For Ti2PbC (P6_3/mmc), which biaxial strain in the (0001) plane gives a mean nearest-neighbour distance of 2.3366 Å? A result within 0.0010 Å counts. We find out with PBEsol in GPAW. Only a fixed set of settings can be run: -1.5, -0.75, 0, +0.75 and +1.5 %.

The first try is at +0.75 %, and it gives 2.3575 Å.

The last value was too high. Since stretching a crystal usually moves its atoms apart, the right move is toward -0.75 %. The result there is 2.3436 Å.

A straight line through the last two runs reaches the target at about -1.51 %. The nearest available setting is -1.5 %. It gives 2.3370 Å.

That falls within the tolerance. We are done after three runs.